Choosing the biaxial strain in the (0001) plane that gives LiAlS2 (P3m1) a target strain normal to the plane

Here is a search problem. For LiAlS2 (P3m1), at which biaxial strain in the (0001) plane does the strain normal to the plane come to -2.5 % within 0.2 %? The runs use WC in SIESTA. Only the settings -3, -1.5, +1.5 and +3 % are open to us, so we work with these.

We start at -1.5 %. The result is 1.2 %. With the result too high, we use a piece of physics: a crystal that is stretched in a plane usually gets thinner across it. That puts the next setting at +3 %, and the calculation gives -2.5 %. That is within the tolerance of the target, so no further runs are needed.